MgZnO2 (P-6m2): strain along [0001] under uniaxial stress required for a specified maximum zone-centre phonon frequency without LO shift

Target: a maximum zone-centre phonon frequency without LO shift of 611 cm⁻¹ for MgZnO2 (P-6m2), within 2 cm⁻¹. Setting varied: strain along [0001] under uniaxial stress. Each run is calculated with rigid-ion Morse in LAMMPS 22 Jul 2025. Only the settings -0.8, 0, +0.8 and +1.6 % are supported for runs.

The initial run is made at +0.8 % and gives 620 cm⁻¹. With one result too high and no direction known, the next run goes to 0 %. It gives 632 cm⁻¹. Drawing a straight line through the last two results puts the target near +1.40 %. The next run uses +1.6 % and gives 610 cm⁻¹. That lies within the tolerance, which ends the search.

Each run mentioned so far is listed below, ordered by the time it was made.

```
strain (%)  max. phonon at Γ, no LO shift (cm⁻¹)
0.8                                          620
0                                            632
1.6                                          610
```